## Lattice parameter a of Mg (hcp) as a function of pressure

At what pressure does the lattice parameter a of Mg (hcp) come to 3.160 Å, within 0.002 Å? To answer this, we carried out r2SCAN calculations with VASP 6.6.1. Only the settings 0, 0.5, 1 and 1.5 GPa are accessible in these calculations.

Starting at 1.5 GPa, we obtain 3.137 Å. Our value is too low. We know that pressure usually shortens the lattice parameters, so the next setting to try is 1 GPa, and it yields 3.148 Å. A straight line through the last two runs reaches the target at about 0.45 GPa. The nearest available setting is 0.5 GPa, which gives 3.161 Å. With this, the target of 3.160 Å is met within the tolerance, and the search is finished after three runs.